Target: a band gap of 4.247 eV ± 0.002 eV for Li2TaNbO6 (C2). Runs with r2SCAN in VASP vary the biaxial strain in the (100) plane until the target is met. Runs are possible only at -1, 0, +1 and +2 %.

We start at 0 % and get 4.200 eV.

That is too low. One run does not show which way to go, so a second run follows at -1 %. It gives 4.153 eV.

A straight line through the last two results puts the target at roughly +1.0 %. At +1 %, the nearest setting available, the value is 4.241 eV.

The last step helped but did not go far enough. We push on to +2 %, which gives 4.247 eV.

The value falls within the tolerance. No further run is needed.